Among 12 crystals of space group R3, one is sought whose elastic constant C12 equals 129.4 GPa to within 4.0 GPa. Calculations with PET-OMat-S in UPET 0.3.1 are made for a single candidate at a time.

The candidates and their volume per atom, as obtained in earlier calculations, are tabulated below.

<table>
<tr><th>candidate</th><th>volume per atom (Å³)</th></tr>
<tr><td>Ni3RuSi4</td><td>11.80</td></tr>
<tr><td>Al5Cu5Ru2</td><td>13.54</td></tr>
<tr><td>FeCuGe2O6</td><td>10.38</td></tr>
<tr><td>Co3NiSi3Ge</td><td>11.37</td></tr>
<tr><td>Al2RuBiO6</td><td>10.77</td></tr>
<tr><td>LaScBi2O6</td><td>15.92</td></tr>
<tr><td>AlFe2SbO6</td><td>10.72</td></tr>
<tr><td>Fe8Si6GeSn</td><td>11.86</td></tr>
<tr><td>CrRu3Si4</td><td>13.05</td></tr>
<tr><td>Li2NbBiO6</td><td>11.57</td></tr>
<tr><td>Mg2GeSnO6</td><td>10.72</td></tr>
<tr><td>LiNbTeO6</td><td>11.86</td></tr>
</table>

Among crystals of space group R3, a larger volume per atom has mostly gone with a lower elastic constant C12 in earlier results. This trend is used to choose which candidate to try.

AlFe2SbO6 is taken first, and its elastic constant C12 is 137.6 GPa. With the value above the target, a candidate with a larger volume per atom is needed, and Al2RuBiO6 (10.77 Å³) gives 140.0 GPa. With Al2RuBiO6 the value drifted away from the target instead of approaching it. This indicates that the volume per atom is not the whole story, and the search continues. With the value above the target, a candidate with a larger volume per atom is needed, and Co3NiSi3Ge (11.37 Å³) gives 128.7 GPa. This crystal is therefore the one being looked for.